Here we ask which of 13 crystals with the zinc-blende structure comes within 0.200 eV of a minimum direct gap of 3.240 eV. Calculations with AM05 in Elk are run for one candidate after another. For the geometry, we relied on structures that had already been relaxed with PBE. The following table gives the known mean atomic mass for every candidate.

| candidate | mean atomic mass (u) |
|---|---|
| BP | 20.9 |
| ZnTe | 96.5 |
| BAs | 42.9 |
| BeTe | 68.3 |
| MgTe | 76.0 |
| SiC | 20.0 |
| BN | 12.4 |
| InP | 72.9 |
| AlN | 20.5 |
| SiGe | 50.4 |
| SiSn | 73.4 |
| CdTe | 120.0 |
| BSb | 66.3 |

Among crystals with the zinc-blende structure, a higher mean atomic mass usually goes with a smaller minimum direct gap, according to earlier results. This helps us decide which candidate to try next. The search opens with SiSn, whose calculated minimum direct gap is 0.402 eV. That is too low, so next we take a crystal with a lower mean atomic mass: BAs, whose mean atomic mass is 42.9 u. It gives 3.209 eV. This is the crystal we were looking for.